The task is to find, among 10 crystals that contain lutetium, one whose band gap is 2.910 eV within 0.200 eV. The band gap comes from PBEsol calculations in VASP 6.6.1, run for one candidate at a time. Before these calculations, the structures had been relaxed with PBE. The mean atomic mass is already known for every candidate and is listed below.

| candidate | structure | mean atomic mass (u) |
|---|---|---|
| Lu2TaPO8 | Cm | 57.5 |
| Lu2ScInN4 | R3m | 70.7 |
| CaLu2ZrCu4 | R-3m | 91.9 |
| LaLuAl2O6 | I-42m | 46.4 |
| LuZrAuPt3 | Cm | 174.7 |
| Na2LaLuS4 | C2/m | 61.0 |
| LuF3 | P-3m1 | 58.0 |
| RbLuAg8Sb4 | C2/m | 115.0 |
| LuZrPt4 | C2/m | 174.4 |
| LuNbSi2 | Pmc2_1 | 81.0 |

Earlier results for crystals that contain lutetium show that those with a higher mean atomic mass mostly have a smaller band gap. That guides the choice of the next candidate.

1. The search begins with CaLu2ZrCu4, which gives 0.000 eV.
2. The last result lies below the target. Going to a lower mean atomic mass, the choice is Lu2TaPO8 with 57.5 u, giving 2.847 eV.

This is close enough to 2.910 eV, and the search ends here after two runs.